# Which of the sheets that contain tungsten has the wanted energy above the bulk: work so far

Among 10 sheets that contain tungsten, we want one with an energy above the bulk of 0.52 J/m², accepting a deviation of up to 0.01 J/m². The candidates are run one by one with SevenNet-0+D3(BJ) in SevenNet.

Below are the values of mean nearest-neighbour distance for all candidates, as obtained in earlier calculations.

| candidate | form | mean nearest-neighbour distance (Å) |
|---|---|---|
| WS2 | single layer | 2.412 |
| WMoS4 | 3 layers | 2.406 |
| W3MoS8 | single layer | 2.411 |
| Cu2WP2Cl2 | 3 layers | 2.284 |
| WSe2 | single layer | 2.541 |
| W2Se3S | single layer | 2.473 |
| WMoSe4 | 2 layers | 2.533 |
| WSeS | single layer | 2.456 |
| WTeS | 2 layers | 2.525 |
| WMoTe4 | single layer | 2.724 |

Among sheets that contain tungsten, a larger mean nearest-neighbour distance has mostly gone together with a higher energy above the bulk in earlier results. That trend helps decide which candidate to try next.

1. The search begins with W2Se3S, with an energy above the bulk of 0.54 J/m².
2. The result is above the target, which points to a crystal with a smaller mean nearest-neighbour distance. Next is WS2 (2.412 Å), giving 0.52 J/m².

The result lies close enough to 0.52 J/m², which makes this crystal the one we wanted. The search ended after two runs.